This search looks for the biaxial strain in the (001) plane that brings the band gap of Si2GeSnO8 (P1) to 3.929 eV. A deviation of up to 0.010 eV is accepted. All runs use r2SCAN in GPAW 26.7.0. Only the settings -3, -1.5, 0, +1.5 and +3 % were available for the runs.

We begin at 0 %. The result is 3.760 eV. The result is below the target. With only one point, the direction is unknown. A run at −3 % gives 3.929 eV. The tolerance is met, and the search stops after two runs.